For Co (hcp), the biaxial strain in the (0001) plane is changed until the density is 9.25 g/cm³, within 0.03 g/cm³. All runs are done with PBE in VASP. Only the values -4.5, -3, -1.5 and 0 % can be sampled in the calculations.

At 0 %, the first run gives 9.07 g/cm³. The last value was too low. It is known that stretching a crystal usually lowers its density. This points to -3 % as the next setting. The run gave 9.47 g/cm³. The last two runs, joined by a straight line, point to about -1.3 %. At -1.5 %, the nearest available setting, the result is 9.27 g/cm³. The value is within the tolerance. No further runs are needed. The search took three runs.